# Screening of crystals that contain tin for a target density

Which of 10 crystals that contain tin has a density of 5.542 g/cm³, within 0.100 g/cm³, is examined here with rev-vdW-DF2 in Quantum ESPRESSO, the density being calculated for one candidate at a time. The mean atomic mass is already known for each candidate and is listed in the following table.

```
candidate           mean atomic mass (u)
SnSeS (P6_3mc)                     76.58
ReMoSn2Se8 (P3m1)                  95.95
SnPbCS (P3m1)                      92.50
MoSnTe2S2 (P-6m2)                  89.00
PbSnS2 (P2_1/m)                    97.51
WSnSe4 (P-6m2)                    103.07
TaGeSnC (P3m1)                     96.08
SnS2 (CdI2 type)                   60.94
CuSnO2 (P4/nmm)                    53.56
Ge2Sn3Se5S5 (P3m1)                 70.44
```

Earlier results for crystals that contain tin show that those with a higher mean atomic mass mostly have a higher density. This trend was used to guide the choice of candidates.

Calculation of SnPbCS as the first candidate yields 6.450 g/cm³. This result is too high, so a crystal with a lower mean atomic mass is taken next: Ge2Sn3Se5S5, with a mean atomic mass of 70.44 u. It gives 5.035 g/cm³. A straight line through the last two results places the target at a mean atomic mass of about 78.34 u. Of the remaining candidates, SnSeS comes nearest (76.58 u) and gives 5.165 g/cm³. The value is too low, and MoSnTe2S2, having a higher mean atomic mass of 89.00 u, is therefore examined. It gives 6.216 g/cm³. No further crystal was identified. From the results obtained so far and the rule used to guide the search, the desired crystal is expected to have a mean atomic mass between 76.58 u and 89.00 u, yet none of the remaining candidates falls in this interval. The closest value was found for SnSeS, at 5.165 g/cm³.